Biaxial strain in its plane as a handle on the ionisation energy of CrPSe4 (single layer)

In this exercise, the biaxial strain in its plane is varied until the ionisation energy of CrPSe4 (single layer) lies within 0.020 eV of 5.533 eV. The ionisation energy is calculated with PBEsol in GPAW. The settings that can be run are 0, +1.5, +3 and +6 %, and nothing in between.

Starting at 0 %, the result is 5.177 eV. Since the starting setting was an extreme one and its result came out too low, the search can only move in one direction. Trying +3 % gives 5.374 eV. Next, a linear estimate from the last two runs gives about +5.4 %, so the run is made at +6 %. It gives 5.523 eV. Since this is within the tolerance, no further runs are needed. In total the search took three runs.

Below, each run appears in the order it was made.

```
strain (%)	ionisation energy (eV)
0	5.177
3	5.374
6	5.523
```